The goal is to find the biaxial strain in the (001) plane that gives Si3Ge5 (P-43m) a strain normal to the plane of 1.1 %, within 0.2 %. Calculations with CHGNet 0.3.0 in the chgnet package are used for this. Runs are possible only at the following settings: -1, -0.5, +0.5 and +1 %.

A first run is made at +0.5 %. It gives -0.9 %. So far the result is too low. Since a crystal that is stretched in a plane usually gets thinner across it, the next setting should be -1 %. The run with -1 % gives 1.8 %. A linear estimate from the last two runs puts the target near -0.61 %. The closest setting I can use is -0.5 %. The result there is 1.1 %. This value is close enough to 1.1 %. No further runs are needed.